The aim of this part of the work was to locate the strain along [11-20] under uniaxial stress for which the density of ZnHgSeS (R3m) equals 6.578 g/cm³ within a tolerance of 0.004 g/cm³. The calculations were carried out with PBEsol in VASP. Since runs are possible only at -2, -1, 0, +1 and +2 %, the answer is restricted to these values.

At +2 %, the initial run gives 6.516 g/cm³. It is known that stretching a crystal usually lowers its density. As the current result was too low, this pointed to +1 % as the next setting, and the run there gave 6.535 g/cm³.

The straight line defined by the last two results crosses the target at approximately -1.3 %, so the next run was made at -1 %, the nearest available setting. It yields 6.577 g/cm³. The result is thus within the tolerance, and the search concluded after three runs in total.